## Search among crystals of 5 elements for a crystal with a specified effective electron mass

We searched 11 crystals of 5 elements for a crystal whose effective electron mass equals 0.49 mₑ to within 0.02 mₑ, calculating one candidate at a time with RPBE in GPAW. All crystal structures had been relaxed with PBEsol before these calculations.

For each candidate, the band gap was already available from earlier calculations and is listed here.

| candidate | structure | band gap (eV) |
|---|---|---|
| ScTaNbAlO8 | Cm | 3.44 |
| KCaZrTaO6 | F-43m | 2.83 |
| Mg4Hf2SiGeN8 | P1 | 2.82 |
| YAl2Ga4InN8 | Cm | 1.76 |
| Mg2Pb4TeSe4S | Amm2 | 0.69 |
| Al5Ga2InSb2As6 | Pm | 0.73 |
| ScAlGa2In2N6 | Cm | 1.43 |
| KCaZrNbO6 | F-43m | 2.46 |
| Cd2Ag2AsPO8 | Amm2 | 0.62 |
| AlGa2In3As3P3 | Cm | 0.37 |
| Al2GaIn3As3P3 | Cm | 0.66 |

The choice was guided by earlier results for crystals of 5 elements, in which a larger band gap mostly went with a larger effective electron mass. Starting with Mg4Hf2SiGeN8, we obtained 0.33 mₑ. The value was below the target. A crystal with a larger band gap, ScTaNbAlO8 at 3.44 eV, was calculated next and yielded 1.22 mₑ. A linear estimate from the two most recent results put the target near a band gap of 2.93 eV. The closest remaining candidate was KCaZrTaO6, with 2.83 eV, which yielded 0.48 mₑ. This crystal met the requirement, and the search ended after three runs.